## A wanted ionisation energy among films that contain gallium: work so far

My aim is a crystal among 9 films that contain gallium with an ionisation energy of 4.87 eV, give or take 0.03 eV. I run PBEsol calculations in GPAW for one candidate after another. I did not relax the structures in this step. They come from an earlier relaxation with PBE.

The table below gives the band gap of each candidate, as known from earlier calculations.

```
candidate           crystal structure                     film  band gap (eV)
GaInAsP(11-20)                   P3m1                    6.2 Å           1.07
Al10Ga5Sb6As9(100)                  –  10 Å, Sb at the surface           0.31
Ga3InP4(11-20)                   P3m1                    9.9 Å           1.50
GaIn2Sb2As(010)                    Cm                    4.5 Å           1.21
Ga3InN4(10-10)                      –  11 Å, In at the surface           0.42
GaAs(10-10)                  wurtzite                   14.0 Å           0.70
AlGa4P5(100)                     Imm2                    7.8 Å           1.29
Al2GaAsP2(010)                   Imm2                   11.8 Å           0.99
GaBSb2(11-20)                     R3m                    8.1 Å           0.37
```

Among films that contain gallium, earlier results show that a larger band gap mostly goes with a higher ionisation energy. I let this guide which candidate to try.

First I calculated Al2GaAsP2(010), and the ionisation energy is 5.33 eV. The value is above the target. I therefore chose GaBSb2(11-20), with its smaller band gap of 0.37 eV, and got 4.57 eV. Drawing a straight line through the two latest results suggests a band gap of roughly 0.61 eV. The closest remaining crystal is GaAs(10-10), at 0.70 eV, which yields 4.93 eV. Since the result is too high, I moved to Ga3InN4(10-10), whose band gap is smaller at 0.42 eV. The result is 4.89 eV. This crystal meets the target of 4.87 eV, and I stopped the search here.